A search among films with (10-10) faces for a given surface energy

Which of 15 films with (10-10) faces has a surface energy of 1.587 J/m², within 0.080 J/m²? The surface energy is calculated for one candidate at a time with PBE in GPAW 26.7.0.

The candidates and their mean nearest-neighbour distances from earlier calculations are listed in the table.

```
candidate,crystal structure,film,mean nearest-neighbour distance (Å)
NaSrP(10-10),P-62m,6.7 Å,2.898
SiC(10-10),NiAs type,10.0 Å,2.005
ScAl3O6(10-10),P-3m1,10.9 Å,1.879
NiAs(10-10),NiAs type,12.7 Å,2.410
NaNbS2(10-10),P6_3/mmc,8.9 Å,2.546
CaMgS2(10-10),R-3m,6.7 Å,2.509
BaLiBi(10-10),P-62m,7.3 Å,3.201
NbGaC2(10-10),P6_3mc,11.9 Å,1.993
WSiC2(10-10),P6_3mc,8.1 Å,1.897
Li5Bi(10-10),R32,7.6 Å,2.811
MgTe(10-10),wurtzite,8.0 Å,2.737
CoRh(10-10),R-3m,3.8 Å,2.474
Zn3Se2S(10-10),P6_3mc,3.4 Å,2.339
GaAs(10-10),wurtzite,3.5 Å,2.457
VGaC2(10-10),P6_3mc,5.7 Å,1.899
```

Earlier results for films with (10-10) faces show that a larger mean nearest-neighbour distance mostly goes with a lower surface energy. This guides the choice among the candidates. The first candidate is NaSrP(10-10). Its surface energy comes out at 0.698 J/m². That is too low. The next candidate has a smaller mean nearest-neighbour distance. It is NiAs(10-10), at 2.410 Å, and it gives 0.784 J/m². The result is below the target, so a crystal with a smaller mean nearest-neighbour distance comes next. This is NbGaC2(10-10), with 1.993 Å. Its result is 1.637 J/m². This meets the target. NbGaC2(10-10) has 1.637 J/m², against 1.587 J/m².